Among 14 crystals that contain aluminium, we want one with a mean nearest-neighbour distance of 2.2733 Å, give or take 0.0400 Å. The calculations use PBE in VASP 6.6.1 and treat one candidate per run.

Each candidate's mean atomic mass is known in advance. The values are:

```
candidate            mean atomic mass (u)
Al3Sb2As (P3m1)                     66.56
Al3SbPN (Imm2)                      41.28
TiAl5 (C2/m)                        30.46
ZnAl2O4 (R3m)                       26.19
LaLuAl2O6 (P4/mmm)                  46.38
Rb6AlInO6 (Cm)                      53.61
ZnAlGa3CdO8 (Cm)                    38.71
Al2BSb2As (P3m1)                    63.87
AlNi (P3m1)                         42.84
AlAg (I4_1/amd)                     67.43
AlSbAsP (Pmm2)                      63.66
AlGaIn4P6 (Pm)                      61.82
Ti2AlN3 (P6_3mc)                    27.46
AlGaFe4Co6 (I4/mmm)                 56.14
```

Earlier results for crystals that contain aluminium show that those with a higher mean atomic mass mostly have a larger mean nearest-neighbour distance. This guides which candidate to try next.

The first candidate is AlAg, and its mean nearest-neighbour distance comes out as 2.8571 Å. That is too high, so the next candidate has a lower mean atomic mass: ZnAlGa3CdO8, with 38.71 u. It gives 1.9274 Å. Fitting a straight line to the last two results places the target at a mean atomic mass of about 49.40 u. LaLuAl2O6, at 46.38 u, is the closest of those left, and its result is 2.0121 Å. The target lies above this result, so the search continues with AlGaFe4Co6, which has a higher mean atomic mass of 56.14 u. It yields 2.4553 Å. A straight line through the last two results puts the target at a mean atomic mass of about 52.13 u. Of the candidates left, Rb6AlInO6 comes nearest (53.61 u), and it gives 2.2962 Å. This crystal therefore meets the target of 2.2733 Å, and the search is complete after five runs.